The strain along [001] under uniaxial stress required for a chosen transverse strain in Y2Ga8Co (P4/mmm)

The task is to find the strain along [001] under uniaxial stress that puts the transverse strain of Y2Ga8Co (P4/mmm) at 0.51 %, with a tolerance of 0.05 %. We calculate with PBE, using the unnamed plane-wave code. The available settings are -2, -1, +1 and +2 %. There are no runs at any other setting.

Starting point: +1 %, which gives -0.23 %. The value so far is too low. Since a crystal that is stretched in one direction usually shrinks across it, the next setting to try is -1 %, on the side that this points to. It gives 0.26 %. A straight line through the last two runs reaches the target at about -2.0 %. The nearest available setting is -2 %, which gives 0.54 %. That meets the target of 0.51 % within the tolerance, which ends the search.